**Choosing the share of In replaced by Ga that gives LiInSe2 (R3m) a wanted lattice parameter c**

For LiInSe2 (R3m), where does the lattice parameter c hit 20.3114 Å, to within 0.0100 Å, as we vary the share of In replaced by Ga? We find out with MACE-MPA-0+D3(BJ) in MACE 0.3.16. We're limited here, because the only settings available for a run are 0, 25, 50 and 75 %.

Our opening run at 25 % yields 20.3545 Å. Too high, but one run alone doesn't show the direction, so we try 75 % next and get 20.2111 Å. From the last two runs, a straight line suggests about 40 %. So 50 % is next, being the nearest we have, and it comes out at 20.3104 Å. So we have hit the target of 20.3114 Å within the tolerance, and it took three runs in total.

Putting it all in one place, the table shows the runs from above in the same order as they were carried out.

```
share replaced (%),c (Å)
25,20.3545
75,20.2111
50,20.3104
```